Using PBE in Quantum ESPRESSO, we search for the pressure at which Ga3Pt5 (Cmmm) has a volume per atom of 14.562 Å³, to within 0.050 Å³. Calculations are available only at 0, 5, 10 and 15 GPa.

A first run at 0 GPa returns 15.258 Å³. The value so far is too high. Since pressure lowers the volume per atom, the next run used 5 GPa, which gave 14.882 Å³. The linear estimate from the last two runs places the target near 9.3 GPa. We run at 10 GPa, the closest available setting, and obtain 14.560 Å³. The result meets the target of 14.562 Å³ within the tolerance, ending the search after three runs.

The following table summarizes all runs in the order in which they were carried out.

```
pressure (GPa)  volume per atom (Å³)
0                             15.258
5                             14.882
10                            14.560
```